# Finding the biaxial strain in the (110) plane for a target density in RhRu3 (Cu3Au type)

The goal is a density of 11.932 g/cm³ for RhRu3 (Cu3Au type), within 0.030 g/cm³. The setting varied is the biaxial strain in the (110) plane. Calculations use PBE in CP2K 2026.2. Only the settings 0, +1, +2 and +3 % are available for runs.

The first run is at 0 %. It gives 12.123 g/cm³. The current value is too high. It is known that stretching a crystal usually lowers its density. The search therefore moves to +1 %, which gives 11.945 g/cm³. The target of 11.932 g/cm³ is reached within the tolerance. The search stops after two runs.